**Which share of Se replaced by S gives PbSe (single layer) the wanted mean nearest-neighbour distance**

This entry searches for the share of Se replaced by S at which PbSe (single layer) has a mean nearest-neighbour distance of 2.723 Å, within 0.006 Å. All runs use PBEsol in GPAW 26.7.0. Runs are available only at 0, 37.5, 50, 87.5 and 100 %.

The search starts at 87.5 %. The result is 2.674 Å. The value is below the target. With one run the direction is not known, so the second run is at 100 %. Result: 2.658 Å. A straight line through the two latest runs meets the target at about 49 %. At 50 %, the nearest setting, the run gives 2.722 Å. This is within the tolerance. The search ends.